We look for the biaxial strain in the (001) plane at which the volume per atom of SnPbO3 (I4/m) reaches 17.49 Å³, within 0.03 Å³, and answer this with SevenNet-l3i5 calculations in SevenNet 0.13.0. At present the workflow accepts just the settings -3, -2, -1 and 0 %.

Our first run uses −3 % and returns 17.25 Å³.

The last run leaves the value too low. It is known that stretching a crystal usually gives it more volume. Accordingly, the next run takes −1 %, giving 17.71 Å³.

By a linear estimate, the target lies at about −2.0 %. The run at −2 %, the nearest available setting, gives 17.48 Å³.

This lies within the tolerance, and the search closes after three runs.

We list the runs from this report in the table below, keeping the order in which they were made.

| strain (%) | volume per atom (Å³) |
|---|---|
| −3 | 17.25 |
| −1 | 17.71 |
| −2 | 17.48 |